## Finding the biaxial strain in the (010) plane at which K3GaSe3 (P2_1/c) reaches a target mean nearest-neighbour distance

Calculations with PBE in GPAW 26.7.0 were used to determine the biaxial strain in the (010) plane at which K3GaSe3 (P2_1/c) attains a mean nearest-neighbour distance of 2.75 Å, within 0.01 Å. Only the settings -4.5, -3, -1.5 and 0 % are accessible in the present set of runs.

Our initial setting of -3 % gives 2.77 Å.

At this stage the result was too high. It is known that stretching a crystal usually moves its atoms apart, so -4.5 % was chosen next, giving 2.75 Å. The result agrees with the target of 2.75 Å within the tolerance, so the search stopped here.